At which pressure does the band gap of CdPbS2 (R3m) reach 0.823 eV, within 0.020 eV? We answer this with PBE calculations in Quantum ESPRESSO. Calculations are available only at 0, 2, 4 and 6 GPa.

A first calculation at 0 GPa yields 1.186 eV.

An end setting was tried first, and its result exceeded the target. Settings on one side are left, so 2 GPa is run next, yielding 1.080 eV.

A straight line through the last two runs reaches the target at about 6.8 GPa. The nearest available setting, 6 GPa, gives 0.820 eV.

This is within tolerance of the target, and no further runs are needed.